**Search among crystals of space group I4/mmm for a target maximum zone-centre phonon frequency without LO shift**

The question was which of 12 crystals of space group I4/mmm came to a maximum zone-centre phonon frequency without LO shift of 639.27 cm⁻¹, within 20.00 cm⁻¹. Candidates were calculated one after the other with HISS in the unnamed plane-wave code.

The mean nearest-neighbour distance of each candidate was already known from earlier calculations:

| candidate | mean nearest-neighbour distance (Å) |
|---|---|
| Pt3Re | 2.7165 |
| Zr3In | 3.0808 |
| Zr3Ag | 3.0425 |
| Ba2GeO4 | 2.1336 |
| Sr2SiO4 | 2.0157 |
| MgZr3 | 3.1391 |
| Nb2V | 2.7043 |
| Cd2SiO4 | 1.9113 |
| Ti3C2N | 2.1182 |
| V2W | 2.6028 |
| Zr3C2N | 2.3088 |
| Hf3C2N | 2.2837 |

Guide for the choice: in earlier results for crystals of space group I4/mmm, those with a larger mean nearest-neighbour distance mostly had a lower maximum zone-centre phonon frequency without LO shift.

1. A first calculation on Ti3C2N gave a maximum zone-centre phonon frequency without LO shift of 718.86 cm⁻¹.
2. Above target, so the search went to Hf3C2N, whose mean nearest-neighbour distance of 2.2837 Å is larger. Result: 665.92 cm⁻¹.
3. The last two results, joined by a straight line, placed the target near a mean nearest-neighbour distance of 2.3670 Å. The nearest candidate left, Zr3C2N at 2.3088 Å, was run next and gave 635.45 cm⁻¹.

The value fell within the tolerance, so the search ended with this crystal.